## Target band gap among crystals of three elements

We screen 12 crystals of three elements for a band gap of 1.4 eV, within 0.1 eV, calculating one candidate after another with HSE06@PBE in GPAW. The crystal structures were relaxed beforehand with r2SCAN+D3(BJ). Known values of the mean atomic mass for the candidates:

```
candidate	mean atomic mass (u)
BiIO (P4/nmm)	117.29
GaInTe2 (P6_3mc)	109.94
HfSn2S6 (C2/m)	67.59
GeAsSe (Pnna)	75.51
W2Se3S (Cm)	106.11
ZrSnSe4 (P-3m1)	87.64
SiGeS4 (Pbcm)	38.16
Mo2SeS3 (Cm)	61.18
ZrHfCl8 (P2)	55.33
NbCl3O (P4_2/mnm)	43.05
Ga3InS4 (P3m1)	56.53
BiSCl (Pnma)	92.16
```

Earlier results for crystals of three elements show that those with a higher mean atomic mass mostly have a smaller band gap, which guides the choice. First, GaInTe2 is calculated: 0.7 eV. Since the value falls short of the target, BiSCl follows, with a lower mean atomic mass (92.16 u) and a result of 2.5 eV. Linear estimation from the last two results suggests a mean atomic mass near 103.03 u. Among the remaining crystals, W2Se3S with 106.11 u is closest and gives 1.4 eV. This crystal satisfies the target within tolerance and is the one sought.